Which of 10 crystals that contain gallium has a Debye temperature of 677 K, to within 10 K? To answer this, the Debye temperature is calculated with r2SCAN+D3(BJ) in VASP for one candidate at a time. Each candidate is listed below with its mean atomic mass, which does not need to be calculated.

```
candidate,mean atomic mass (u)
GaAs (zinc blende),72.3
Ga2SeS (Cm),62.6
Ga3AlN4 (P-43m),36.5
Al4Ga2Sb3P3 (Pm),58.8
AlGaIn2N4 (P-42m),47.8
AlGaIn2Sb4 (Pmm2),101.7
Ga3As2P (Imm2),65.0
Al3GaSb2P2 (P-4m2),57.0
Ga2AsP (P-4m2),61.3
AlGaInSb3 (P3m1),96.1
```

The choice is guided by a trend in earlier results for crystals that contain gallium: those with a higher mean atomic mass mostly show a lower Debye temperature.

For Al4Ga2Sb3P3, the first candidate, the calculation yields 365 K. Since the value falls short of the target, the next candidate should have a lower mean atomic mass. The choice falls on AlGaIn2N4 (47.8 u), which gives 515 K. Being too low, this value points to a crystal with a lower mean atomic mass. Ga3AlN4, with 36.5 u, is calculated next and gives 682 K. Accordingly, this is the crystal that was looked for, and no further candidates need be examined.